Which of 11 crystals of three elements has a minimum direct gap of 2.852 eV, within 0.100 eV? The minimum direct gap is calculated with MGGAC in VASP 6.6.1, one candidate at a time. The crystal structures had been relaxed beforehand with r2SCAN.

Already available for all candidates is the mean atomic mass:

| candidate | mean atomic mass (u) |
|---|---|
| In5As4P (Imm2) | 90.5 |
| Ge3Se4O2 (P1) | 62.9 |
| Ca2SnO4 (Pbam) | 37.6 |
| MgCd2Se3 (P3m1) | 81.0 |
| ZnSiN2 (R-3m) | 30.4 |
| MgIn2O4 (spinel) | 45.4 |
| AlGa2As3 (I-4m2) | 65.2 |
| TiSnF6 (Fm-3m) | 35.1 |
| CuInS2 (P-4m2) | 60.6 |
| RhPSe (P2_13) | 71.0 |
| Al5InP6 (P3m1) | 36.3 |

In earlier results for crystals of three elements, the minimum direct gap is mostly smaller where the mean atomic mass is higher. This was taken as a guide for the search among crystals of three elements.

1. The search begins with Ge3Se4O2, which gives 2.408 eV.
2. Too low. Next is CuInS2, whose mean atomic mass is lower (60.6 u). Result: 0.620 eV.
3. Departure from the rule of thumb at CuInS2: the result moved away from the target. More than the mean atomic mass is involved. The search is continued. Since the result is too low, ZnSiN2 follows, its mean atomic mass being lower at 30.4 u. It gives 3.890 eV.
4. From a straight line through the latest two points, a mean atomic mass of about 40.0 u is expected. Ca2SnO4 (37.6 u) is calculated next: 3.856 eV.
5. To bring the value down, MgIn2O4 is calculated (mean atomic mass 45.4 u, higher): 2.923 eV.

With this result the search ends, since this crystal is the one being looked for.